The question is at which biaxial strain in the (100) plane the maximum zone-centre phonon frequency without LO shift of SnO2 (rutile) reaches 732.73 cm⁻¹, within 0.60 cm⁻¹. I answered it with PBEsol calculations in SIESTA 5.4.2. You can't pick an arbitrary value here. Runs are possible only at -3.6, -2.4, -1.2 and 0 %.

At 0 % the result is 727.97 cm⁻¹. The first run already used the setting at the end of the range, and the value came out too low. That leaves only the settings on one side to try, so the next run was -1.2 %. It gave 733.00 cm⁻¹. That is within the tolerance, so the search stops here. Interpolated between the runs, the setting for exactly 732.73 cm⁻¹ is about -1.14 %.